At which share of S replaced by Se does the Debye temperature of SnS2 (Fd-3m) reach 265.9 K, within 5.0 K? We answer this with PBE calculations in the unnamed code. Only the settings 0, 25, 62.5, 75 and 100 % can be computed, and the search is restricted to them.

Starting from 62.5 %, the calculation returns 226.4 K. The result falls short of the target. To find the direction, we run at 25 % and obtain 255.1 K. A linear estimate from the last two runs puts the target near 11 %. We run at 0 %, the closest available setting, and obtain 278.2 K. Neither 0 % nor 25 % meets the tolerance, although the target of 265.9 K lies between their results and the two settings are neighbours. The closest result is 255.1 K, from 25 %. Drawing a straight line between both results gives about 13 % for the target.